**Reaching a target mean nearest-neighbour distance for ZnS (zinc blende) by varying the share of Zn replaced by Cu**

Using SIESTA 5.4.2 with LDA, we search for the share of Zn replaced by Cu at which the mean nearest-neighbour distance of ZnS (zinc blende) comes to 2.262 Å within 0.005 Å. Runs are only possible at the following settings: 0, 25, 50, 75 and 100 %.

At 0 %, the starting point, the result is 2.309 Å. With the first run already at an end of the range and its value too high, there was just one direction left to go. Moving that way to 50 % gave 2.246 Å. With the target bracketed by 0 % and 50 %, a run at 25 % is the natural next step, and it gives 2.263 Å. That is within the tolerance, so the search stops here.